# Finding the biaxial strain in the (0001) plane at which ZrAs (P6_3/mmc) reaches a target mean nearest-neighbour distance

For ZrAs (P6_3/mmc), the aim is to find the biaxial strain in the (0001) plane at which the mean nearest-neighbour distance comes to 2.730 Å, within 0.002 Å, using r2SCAN calculations in the unnamed code. Within this work, runs are possible at 0, +1.2, +2.4 and +3.6 % and at no other settings.

The first run, at 0 %, gives 2.707 Å. It is known that stretching a crystal usually moves its atoms apart. With the present value too low, the next run therefore uses +1.2 %, which yields 2.718 Å.

According to a linear estimate from the last two runs, the target lies near +2.5 %. The closest available setting, +2.4 %, gives 2.731 Å. This is within the tolerance, so the search ends here.